The aim is a mean nearest-neighbour distance of 1.86 Å, within 0.06 Å, among 17 crystals of four elements. Each candidate gets its own r2SCAN+rVV10 calculation in VASP. Known mean atomic mass for all candidates:

| candidate | structure | mean atomic mass (u) |
|---|---|---|
| AlB2SbN2 | Cm | 33.06 |
| Nb2W2CN | P4mm | 96.58 |
| Al2B4PN5 | Cm | 16.52 |
| NiPt7Si7Ge | Pm | 105.84 |
| AlBSbAs | Pmm2 | 58.62 |
| GeBi2P2I2 | R-3m | 115.19 |
| WSnSe2S2 | P3m1 | 87.44 |
| FeCoPI | Pmm2 | 68.16 |
| Hf2Nb2MoC5 | R-3m | 69.88 |
| BiAsTe2S | R3m | 114.23 |
| CsNaTa2O6 | Amm2 | 61.38 |
| Sr2NbFeO6 | P4/mmm | 42.00 |
| AlBAsN | P-6m2 | 31.68 |
| NiH12N6O4 | C2/m | 9.51 |
| HfPtTeSe3 | Pm | 123.01 |
| MgSnTeS | R3m | 75.67 |
| PdAs6H12O4 | C2/m | 27.48 |

Within crystals of four elements, earlier results mostly pair a higher mean atomic mass with a larger mean nearest-neighbour distance. The selection follows this. A first calculation on BiAsTe2S returns 2.88 Å. The result lies above the target, so the search moves to a lower mean atomic mass. Sr2NbFeO6, at 42.00 u, gives 2.10 Å. The linear estimate from the last two results is a mean atomic mass of about 19.78 u. Of the crystals left, Al2B4PN5, at 16.52 u, is nearest, and it gives 1.56 Å. The two most recent results, joined by a straight line, point to a mean atomic mass of roughly 30.68 u. AlBAsN, with 31.68 u, is the nearest remaining candidate, and its calculation gave 1.87 Å. Found it. This crystal meets the tolerance after four runs.